Calculations with PBE, run in SIESTA, are used here to find the biaxial strain in the (001) plane that brings the volume per atom of La2ScAlO6 (I4/m) to 12.55 Å³ within 0.03 Å³. Not every setting is open to calculation. Runs can be carried out at 0, +1, +2 and +3 % only.

A first calculation is made at 0 %. It returns 12.31 Å³. The result so far is too low, and physics points the way: stretching a crystal usually gives it more volume. Moving accordingly to +1 % gives 12.48 Å³. That was a move in the right direction, only too short. A run further on, at +2 %, yields 12.65 Å³. The search ends without a match. The settings +1 % and +2 % are neighbours, and the target of 12.55 Å³ lies between their results, yet neither comes within the tolerance. The closer of the two is +1 %, with 12.48 Å³, and a straight line between the two results reaches the target at about +1.4 %.